# Biaxial strain in the (001) plane needed for a chosen mean nearest-neighbour distance in Ti3Se2O4 (C2)

The aim here is to find the biaxial strain in the (001) plane at which Ti3Se2O4 (C2) has a mean nearest-neighbour distance of 1.944 Å, to within 0.001 Å. The runs were done with PET-OMat-S in UPET. Bear in mind that we can only look at -3, -1.5, 0, +1.5 and +3 %, since those are the settings for which runs can be done here.

The search begins at +3 %, which gives 1.951 Å. The value so far is too high. Since stretching a crystal usually moves its atoms apart, the next setting to try is 0 %, which gives 1.947 Å.

Still short of the target, though in the right direction. A run further along, at -3 %, yields 1.941 Å. A straight-line estimate through the last two runs lands at about -1.5 %. Since -1.5 % is the nearest available setting, that was run next, giving 1.944 Å. That meets the target within the tolerance, which ends the search after four runs.